## Screening crystals that contain nickel for a target net spin moment per atom

Target: a net spin moment per atom of 0.835 μB within 0.050 μB, among 11 crystals that contain nickel. Each candidate is calculated in turn with PBE in VASP 6.6.1.

Earlier calculations provide the density of states near the Fermi level of every candidate, listed below.

| candidate | structure | DOS within 0.2 eV of the Fermi level (states/eV per atom) |
|---|---|---|
| Hf2CoNi3Si4 | P-4m2 | 0.6 |
| V3Co2NiSi3 | P3m1 | 0.5 |
| CoNiPt2 | Cmmm | 1.3 |
| Mn2NiSi | F-43m | 0.9 |
| FeNiO3 | R32 | 0.7 |
| GaNi3 | Cu3Au type | 0.9 |
| FeNi4Pt2 | R-3m | 1.4 |
| MnAl3Ni4 | Im-3m | 0.6 |
| MnFeCoNi | P2/m | 1.5 |
| Fe5NiGeSn | Amm2 | 0.7 |
| CoNiCu | Fmm2 | 1.3 |

The choice is guided by earlier results for crystals that contain nickel: where the density of states near the Fermi level is higher, the net spin moment per atom is mostly larger as well.

1. Hf2CoNi3Si4 comes first and gives 0.070 μB.
2. Too low. Next is CoNiPt2, whose density of states near the Fermi level is higher at 1.3 states/eV per atom, giving 0.852 μB.

The value falls inside the tolerance, so the search stops with this crystal.